Using PET-OMAD-S in UPET 0.3.1, the share of Rh replaced by In was adjusted from run to run to bring the lattice parameter b of CuRhO2 (R-3m) to 3.229 Å, within 0.010 Å. The available settings are limited to 0, 33.3, 66.7 and 100 %.

At 0 %, the starting point, the result is 3.067 Å. An undershoot at the very first run, which used the outermost setting, leaves a single direction open. Moving one step in that direction, to 66.7 %, gives 3.236 Å. The result falls within the tolerance, which completes the search. For exactly 3.229 Å, interpolation between runs gives a setting of about 63.9 %.